Among 15 crystals that contain barium, we are looking for one whose minimum direct gap is 3.616 eV, to within 0.200 eV. Each candidate is calculated in turn with HSE06@PBE in GPAW. The crystal structures had been relaxed beforehand with PBEsol.

Here is the mean atomic mass of each candidate, known before the search begins.

| candidate | structure | mean atomic mass (u) |
|---|---|---|
| Ba2CaF6 | P-3m1 | 47.6 |
| Cs2BaSnI6 | P4/m | 128.3 |
| BaSeO | Cc | 77.4 |
| BaHgF4 | R-3m | 69.0 |
| Ba2LaNbO6 | Fm-3m | 60.2 |
| BaSrZr2O6 | Pmm2 | 50.3 |
| BaSr2Sn3O9 | P4/mmm | 54.2 |
| BaAgTeF | P4/nmm | 97.9 |
| Ba2ZnO3 | C2/c | 64.7 |
| BaSi2 | Pnma | 64.5 |
| BaSrGa4Te8 | C2 | 108.9 |
| BaSrZr2O6 | I-42m | 50.3 |
| BaSrZr2O6 | R3m | 50.3 |
| Ba2TaBiO6 | C2/m | 76.1 |
| BaSrZr2O6 | Cmmm | 50.3 |

We can use what earlier results tell us about crystals that contain barium. In these, the ones with a higher mean atomic mass mostly have a smaller minimum direct gap, and this steers the search. The first candidate is BaSrZr2O6 (R3m), and its minimum direct gap comes out at 5.197 eV. The result is above the target. We therefore move to a higher mean atomic mass and try BaHgF4 (69.0 u), which gives 4.463 eV. Drawing a straight line through the last two results, we expect the target near a mean atomic mass of 90.6 u. The closest remaining candidate is BaAgTeF, at 97.9 u, which gives 2.564 eV. From a straight line through the previous two results, the target should sit at a mean atomic mass near 81.9 u. The best match left is BaSeO, whose mean atomic mass is 77.4 u, and it gives 2.711 eV. That is too low, so next we take a crystal with a lower mean atomic mass: Ba2TaBiO6, whose mean atomic mass is 76.1 u. It gives 3.647 eV. This is the crystal we were looking for.